A target elastic constant C44 among crystals of four elements

Which of 14 crystals of four elements has an elastic constant C44 of 46.88 GPa, within 3.00 GPa? The elastic constant C44 is calculated with r2SCAN in VASP, one candidate at a time. The table lists the formation energy of each candidate, taken from earlier calculations.

```
candidate           formation energy (eV/atom)
KLaZr2O6 (P4/mmm)                      -3.5374
Sc2AlInN4 (P-4m2)                      -1.3032
Ba2GaOsO6 (Fm-3m)                      -2.2645
Ca6SiGeO2 (P4/mmm)                     -1.6939
AlGaIn2As4 (P-4m2)                     -0.4487
Ca6SiGeN2 (Fm-3m)                      -0.8133
Al2GaSbAs2 (P3m1)                      -0.4065
CuSnPF (P4/mmm)                        -0.7300
Mg4SiSnO8 (F-43m)                      -2.7690
In2CuAsSe2 (I-4m2)                     -0.4952
In2CdSnAs4 (I-42m)                     -0.2980
BaCaZr2O6 (P4/mmm)                     -3.5540
Cu2HgSiSe4 (I-42m)                     -0.3551
AlGaInSb3 (P6_3mc)                     -0.2084
```

The choice is guided by earlier results for crystals of four elements: where the formation energy is higher, the elastic constant C44 is mostly lower.

Starting with CuSnPF gives 23.20 GPa. Since the value is too low, Ca6SiGeO2 is tried next for its lower formation energy of -1.6939 eV/atom. It gives 54.22 GPa. A straight line through the last two results puts the target at a formation energy of about -1.4658 eV/atom. Sc2AlInN4 comes nearest among those left, at -1.3032 eV/atom, and gives 71.85 GPa. Sc2AlInN4 breaks the rule of thumb by moving away from the target. The formation energy is not the only factor. The search continues from here. Since the value is too high, Ca6SiGeN2 is tried next for its higher formation energy of -0.8133 eV/atom. It gives 45.33 GPa. A match. Search finished after four runs.